# Identification of a crystal with a target mean nearest-neighbour distance among crystals of space group Pm

For a set of 11 crystals of space group Pm, a candidate with a mean nearest-neighbour distance of 2.54 Å, within 0.03 Å, was sought. The calculations were performed with VASP 6.6.1 and r2SCAN, one candidate at a time. The candidates are listed below together with their known mean atomic mass.

\begin{tabular}{lr}
\hline
candidate & mean atomic mass (u) \\
\hline
Cd4TeSeS2 & 90 \\
MgHg3SeS3 & 100 \\
ZrTi3O8 & 30 \\
Ta3VO10 & 54 \\
NiCuAg4Sn2 & 99 \\
AlInAg2Se4 & 84 \\
Si2GeN4 & 26 \\
TiTaVWC2 & 81 \\
Ti3VSi2Ge2 & 49 \\
In2Ag2Au3Si3 & 112 \\
InCu3Ag2Sn2 & 95 \\
\hline
\end{tabular}

Candidates were selected with the help of earlier results for crystals of space group Pm, which show that a higher mean atomic mass mostly coincides with a larger mean nearest-neighbour distance. For In2Ag2Au3Si3, the first candidate, the mean nearest-neighbour distance was calculated as 2.62 Å. As the value was too high, MgHg3SeS3 was taken next because of its lower mean atomic mass of 100 u. A value of 2.52 Å was obtained. This crystal matches the target of 2.54 Å within the tolerance and was accordingly taken as the result of the search.